The question is which biaxial strain in the (001) plane brings the minimum direct gap of AlP (zinc blende) to 3.66 eV, within 0.02 eV. Calculations with r2SCAN in GPAW answer it. Runs are available only at 0, +0.75, +1.5 and +2.25 %.

The search begins at 0 %, with a result of 3.90 eV.

Run one sat at the edge of the available settings and came out too high. With one side left to search, +1.5 % is next. Result: 3.66 eV. This is within tolerance. The search ends.